Finding the biaxial strain in the (110) plane at which Sn (diamond) reaches a target volume per atom

The aim is the biaxial strain in the (110) plane that brings the volume per atom of Sn (diamond) to 35.810 Å³, within 0.050 Å³. Calculations with r2SCAN in VASP 6.6.1 answer this. Calculations are available only at -1, -0.5, 0, +0.5 and +1 %.

The calculation at 0 % comes first and gives 35.424 Å³. As stretching a crystal usually gives it more volume and the result so far is too low, the search moves to +1 %, giving 35.910 Å³. Between 0 % and +1 % the result must pass the target, so we run at +0.5 % in between, obtaining 35.664 Å³. The search ends without a match: +0.5 % and +1 % are adjacent settings whose results bracket 35.810 Å³, but both lie outside the tolerance. +1 % comes closest, at 35.910 Å³, and a straight line between the two results meets the target near +0.80 %.

All runs described above are listed below in the order in which they were performed.

| strain (%) | volume per atom (Å³) |
|---|---|
| 0 | 35.424 |
| 1 | 35.910 |
| 0.5 | 35.664 |